For 9 films with (001) faces, the net spin moment per atom is computed one by one with LDA (VWN) using FLEUR MaX-R8.1, until a value of 2.312 μB within 0.030 μB is found. Prior to these calculations, all structures were relaxed using PBE.

The table below lists the candidates together with their density of states near the Fermi level, as obtained in earlier calculations.

```
candidate        crystal structure                     film  DOS within 0.2 eV of the Fermi level (states/eV per atom)
Fe4Co(001)                  I4/mmm                   21.4 Å                                                      0.953
MnFe2CoNi2(001)               P2/m                    6.1 Å                                                      0.896
Fe2CoRh(001)                  Cmcm                    8.3 Å                                                      0.844
MnFeO2(001)               I4_1/amd                    8.9 Å                                                      0.682
GdScSb2(001)                     –  12 Å, Gd at the surface                                                      0.206
MnCu5(001)                    P2/m                    6.3 Å                                                      0.496
Fe3Cu2(001)                      –   9 Å, Cu at the surface                                                      0.956
Fe3Co2(001)                      –   9 Å, Co at the surface                                                      1.544
Fe(001)                        bcc                   18.4 Å                                                      1.168
```

Earlier results for films with (001) faces show that a higher density of states near the Fermi level mostly goes with a larger net spin moment per atom. This is used to guide the choice of candidates.

For MnFe2CoNi2(001), the first candidate, a net spin moment per atom of 2.015 μB is calculated.

Since the result is too low, a higher density of states near the Fermi level is required. The candidate Fe(001) (1.168 states/eV per atom) gives 2.318 μB.

The crystal looked for is thus identified, its result matching the target of 2.312 μB.